**Which of the crystals of space group C222 has the wanted band gap**

Our goal is a crystal with a band gap of 3.729 eV, allowing 0.200 eV either way. There are 13 crystals of space group C222 to choose from, and each calculation, done with TPSS in VASP, covers one of them. Before these calculations, the crystal structures had been relaxed with r2SCAN.

The candidates and their known mean atomic mass are as follows.

<table>
<tr><th>candidate</th><th>mean atomic mass (u)</th></tr>
<tr><td>Zn3Te2Se</td><td>88</td></tr>
<tr><td>Hf2GeO6</td><td>58</td></tr>
<tr><td>GePb2O6</td><td>65</td></tr>
<tr><td>Mg3Te2Se</td><td>68</td></tr>
<tr><td>Ta2NbSi6</td><td>69</td></tr>
<tr><td>AuPdBi8</td><td>198</td></tr>
<tr><td>Si2GeO6</td><td>25</td></tr>
<tr><td>Al8Cu2PtRu</td><td>53</td></tr>
<tr><td>GeC2O6</td><td>21</td></tr>
<tr><td>Hg3Te2Se</td><td>156</td></tr>
<tr><td>Nb2MoSi6</td><td>50</td></tr>
<tr><td>Ti2GeO6</td><td>29</td></tr>
<tr><td>ZrHfTi2Se8</td><td>83</td></tr>
</table>

For crystals of space group C222, earlier results show the mean atomic mass and the band gap mostly moving in opposite directions, so a higher mean atomic mass suggests a smaller band gap. That guides our choice. Our first calculation is for Al8Cu2PtRu, and it gives a band gap of 0.000 eV. This is too low, so a crystal with a lower mean atomic mass is chosen next: GeC2O6, with a mean atomic mass of 21 u. It gives 4.556 eV. Since the result exceeds the target, the next candidate has a higher mean atomic mass. This is Ti2GeO6 (29 u), which gives 3.853 eV. So this crystal is the one we were looking for.